# Screening crystals of space group R-3m for a target value of the density

Among 12 crystals of space group R-3m, one is sought whose density equals 8.59 g/cm³ within 0.40 g/cm³. The candidates are calculated one after the other with PBE in the unnamed code.

The table below lists the mean atomic mass of each candidate, which is already known.

\begin{tabular}{lr}
\hline
candidate & mean atomic mass (u) \\
\hline
Ca3O2 & 30.45 \\
InOs & 152.52 \\
ZnC2 & 29.80 \\
KMgBe6 & 14.68 \\
Li3Ta2O & 66.45 \\
Cs2Mo2PbO8 & 60.99 \\
Si3Sn4 & 79.87 \\
Cd2HgO3 & 78.90 \\
V2W & 95.24 \\
Be2Ga2C3 & 27.64 \\
H3C2 & 5.41 \\
Ga3O4 & 39.02 \\
\hline
\end{tabular}

Earlier results for crystals of space group R-3m show that those with a higher mean atomic mass mostly have a higher density. This guides the choice of candidates. The search begins with ZnC2. Its density is calculated to be 3.98 g/cm³. The value is too low. Taking Cd2HgO3 next, whose mean atomic mass is 78.90 u and thus higher, gives 8.31 g/cm³. The search is thus complete: this crystal meets the requirement within the tolerance.